We search for the biaxial strain in the (10-10) plane that brings the strain normal to the plane of BiFeO3 (R3c) to -1.2 %, allowing 0.1 %, using r2SCAN in the unnamed plane-wave code. Calculations can be done at -2, -1, +1 and +2 % only, which sets the resolution of the answer.

Starting from -1 %, the calculation returns 1.0 %. The current result is too high, and a crystal that is stretched in a plane usually gets thinner across it. The search accordingly continues with +2 % and obtains -1.6 %.

The target sits between the runs at -1 % and +2 %. At +1 %, between them, the value is -0.9 %. Neither +1 % nor +2 % meets the tolerance, although the target of -1.2 % lies between their results and the two settings are neighbours. The closest result is -0.9 %, from +1 %. Drawing a straight line between both results gives about +1.4 % for the target.